The effective electron mass is to be calculated, candidate by candidate, for 14 crystals that contain arsenic until one matches 0.40 mₑ within 0.05 mₑ. All runs use PBEsol in VASP. Previous calculations provide the following values of band gap for the candidates:

```json
[
  {"candidate": "Al2Ga4SbAs3P2 (Cm)", "band gap (eV)": 0.423},
  {"candidate": "LiHgAs3O6 (R3)", "band gap (eV)": 2.057},
  {"candidate": "K3As5O9 (P31m)", "band gap (eV)": 2.934},
  {"candidate": "AlIn4As3P2 (Cm)", "band gap (eV)": 0.305},
  {"candidate": "SrCaAsI (Pmm2)", "band gap (eV)": 0.630},
  {"candidate": "LiAsO3 (R-3c)", "band gap (eV)": 2.377},
  {"candidate": "Al2Ga2AsP3 (Amm2)", "band gap (eV)": 1.230},
  {"candidate": "AlGa3In4As4P4 (P1)", "band gap (eV)": 0.528},
  {"candidate": "Nb2SbAsO8 (P1)", "band gap (eV)": 1.771},
  {"candidate": "Zn3In3As2PTe3 (Cm)", "band gap (eV)": 0.322},
  {"candidate": "Sr2Ca2As2O (Cmm2)", "band gap (eV)": 1.114},
  {"candidate": "Lu2VAsO8 (I-4m2)", "band gap (eV)": 3.425},
  {"candidate": "Al2In3As5 (I-4m2)", "band gap (eV)": 0.339},
  {"candidate": "Al7InSb3As2P3 (Pm)", "band gap (eV)": 0.427}
]
```

The choice of the next candidate follows a trend seen in earlier results for crystals that contain arsenic: a larger band gap mostly accompanies a larger effective electron mass. The search begins with Sr2Ca2As2O. Its calculated effective electron mass is 0.26 mₑ. This is too low, so a crystal with a larger band gap follows: Al2Ga2AsP3, with 1.230 eV. It gives 0.38 mₑ. The search ends with Al2Ga2AsP3, whose result of 0.38 mₑ matches 0.40 mₑ after two runs.